**Which of the crystals of space group Imm2 has the shear modulus we are after**

To find which of 11 crystals of space group Imm2 reaches a shear modulus of 24.5 GPa (within 3.0 GPa), I calculated candidates one after the other using MACE-MPA-0 in MACE 0.3.16.

Earlier calculations already give the volume per atom of every candidate, listed below.

```
candidate      volume per atom (Å³)
Ta3WN4                        10.61
TaSi4C5                       11.30
Mg2Zn2SiSnO8                  10.99
ZrHfNbN3                      11.67
Zr2InMo2Te8                   28.75
Zr4Hf2TiNbO16                 12.73
B3SbP2                        13.78
Zn2Hg2PbS5                    25.07
Al3SbP2                       23.29
AlGa3InSb5                    30.98
Si5Sn                         22.76
```

To choose, I relied on what earlier results show for crystals of space group Imm2: where the volume per atom is larger, the shear modulus is mostly lower.

First up was B3SbP2, with a result of 62.6 GPa. The value was above the target. Going to a larger volume per atom meant Si5Sn, at 22.76 Å³, which gave 39.1 GPa. A straight line through the last two results puts the target at a volume per atom of about 28.34 Å³. Of the candidates left, Zr2InMo2Te8 comes nearest (28.75 Å³), and it gave 21.9 GPa. Since this is within the tolerance, this crystal is the answer, found after three runs.